Target: a band gap of 7.3 eV, within 0.2 eV. The candidates are 10 crystals of space group P6_3mc. We run G0W0@PBEsol calculations in VASP 6.6.1, one crystal after another. The geometries come from an earlier relaxation with PBEsol. For all candidates, the mean atomic mass is known in advance:

| candidate | mean atomic mass (u) |
|---|---|
| BaPtO3 | 76.1 |
| HfSiC2 | 57.6 |
| Al2GaN3 | 27.6 |
| ZrSiC2 | 35.8 |
| TiGeO4 | 30.7 |
| MgS | 28.2 |
| BaNiO3 | 48.8 |
| AlGa2N3 | 34.7 |
| TiSiO4 | 23.3 |
| GeC | 42.3 |

For crystals of space group P6_3mc, earlier results link mean atomic mass and band gap. As the mean atomic mass rises, the band gap usually falls. The choice follows that link.

The first candidate is AlGa2N3. Its band gap comes out as 3.9 eV. This is too low. So we pick a crystal with a lower mean atomic mass: TiSiO4, at 23.3 u. It gives 7.2 eV. This crystal matches the target within the tolerance. The search is done.